## Searching crystals of space group P3m1 for a chosen mean nearest-neighbour distance

Among 12 crystals of space group P3m1, we looked for one with a mean nearest-neighbour distance of 2.12 Å, allowing 0.02 Å, and evaluated the candidates one by one with MACE-MPA-0 in MACE. The mean atomic mass, already known for every candidate, is listed below.

```
candidate    mean atomic mass (u)
Zn2SO                       44.70
SrAlCdSi2                   56.64
TiMo3C2N2                   48.47
HfNb2V3N6                   50.10
YGa2In3N6                   54.74
Hf3Al2MoN2                  89.17
Co3Cu2Pd                    68.39
NaLiS2                      23.51
TiMnSbAs                    74.87
Mg2Zn3Cd3O8                 44.37
Si3C13                      15.02
AlGa2Sb2As                  80.81
```

The choice is guided by earlier results for crystals of space group P3m1, in which a higher mean atomic mass mostly came with a larger mean nearest-neighbour distance.

1. Starting with AlGa2Sb2As, we obtain 2.58 Å.
2. Since the result is too high, we chose HfNb2V3N6, whose mean atomic mass is lower at 50.10 u, and obtained 2.13 Å.

This lies within the tolerance around the target of 2.12 Å, so this crystal is the one sought, found after two runs.